The aim of this search is the pressure that brings the lattice parameter a of NaYAsBr (R3m) to 4.1239 Å within 0.0070 Å. All runs use LDA in the unnamed code. I have set up calculations at 0, 2, 4, 6 and 8 GPa only. Settings between these values are not possible.

At 2 GPa I get 4.0744 Å. The value so far was too low. Since pressure usually shortens the lattice parameters, I moved to 0 GPa, on the side this points to, and obtained 4.1230 Å. Since this is within the tolerance, no further runs were needed.